The strain along [100] under uniaxial stress at which the transverse strain of CoNi3Si8 (R-3m) equals −0.862 %, to within 0.100 %, is found by calculations in the chgnet package with CHGNet 0.3.0. The set of settings for which results can be obtained is limited to -2, -1, +1 and +2 %.

Starting at +2 % gives −1.181 %. The current result is too low. It is known that a crystal that is stretched in one direction usually shrinks across it. The search therefore moves to −1 %, which yields 0.338 %. A straight line through the last two runs reaches the target at about +1.4 %. The nearest available setting is +1 %, which gives −0.559 %. The search ends without a match. The neighbouring settings +1 % and +2 % give results on either side of −0.862 %, and both lie outside the tolerance. The nearer of the two is +1 % (−0.559 %). Linear interpolation places the target at about +1.5 %.

All runs are summarised below, in the order of execution.

| strain (%) | transverse strain (%) |
|---|---|
| 2 | −1.181 |
| −1 | 0.338 |
| 1 | −0.559 |